Question: which of 13 crystals that contain zinc has a minimum direct gap of 2.4 eV, within 0.1 eV? We calculate the minimum direct gap with PBEsol in CP2K 2026.2, one candidate at a time. The table lists the volume per atom of every candidate, taken from earlier calculations.

```json
[
  {"candidate": "ZnCl2 (Pnnm)", "volume per atom (Å³)": 20.52},
  {"candidate": "ZnF2 (fluorite)", "volume per atom (Å³)": 10.45},
  {"candidate": "Mg3ZnO4 (P4/mmm)", "volume per atom (Å³)": 9.66},
  {"candidate": "ZnCdSeS (P3m1)", "volume per atom (Å³)": 23.82},
  {"candidate": "Sr2ZnMoO6 (I4/m)", "volume per atom (Å³)": 12.49},
  {"candidate": "Zn4SeS3 (Pm)", "volume per atom (Å³)": 20.19},
  {"candidate": "BaZnF4 (R-3m)", "volume per atom (Å³)": 15.12},
  {"candidate": "MgZnTe2 (P-4m2)", "volume per atom (Å³)": 31.47},
  {"candidate": "Zn5Te4Se (R3m)", "volume per atom (Å³)": 27.49},
  {"candidate": "ZnGeO2 (Cmc2_1)", "volume per atom (Å³)": 11.84},
  {"candidate": "Zn2Cd2HgS5 (R3m)", "volume per atom (Å³)": 22.92},
  {"candidate": "ZnS (zinc blende)", "volume per atom (Å³)": 19.36},
  {"candidate": "ScZnInC2 (P-4m2)", "volume per atom (Å³)": 15.17}
]
```

In earlier results for crystals that contain zinc, volume per atom and minimum direct gap mostly move in opposite directions: a larger volume per atom, a smaller minimum direct gap. That tells us where to look.

First candidate: ZnCdSeS. Its minimum direct gap comes out at 0.4 eV. The value falls short. A smaller volume per atom should help, so Sr2ZnMoO6, at 12.49 Å³. It gives 2.4 eV. This crystal meets the condition, and the search ends here.